Biaxial strain in the (0001) plane and the mean nearest-neighbour distance of Li2AgHF2 (P-3m1)

Using SIESTA with WC, runs for Li2AgHF2 (P-3m1) at different values of biaxial strain in the (0001) plane are made until the mean nearest-neighbour distance comes within 0.003 Å of 2.067 Å. We can run at -3, -1.5, 0, +1.5 and +3 %, with nothing in between.

A first run is made at 0 % and gives 2.095 Å.

With the value too high and the fact that stretching a crystal usually moves its atoms apart, -3 % is the next setting to run. It yields 2.066 Å. This meets the tolerance. Search finished.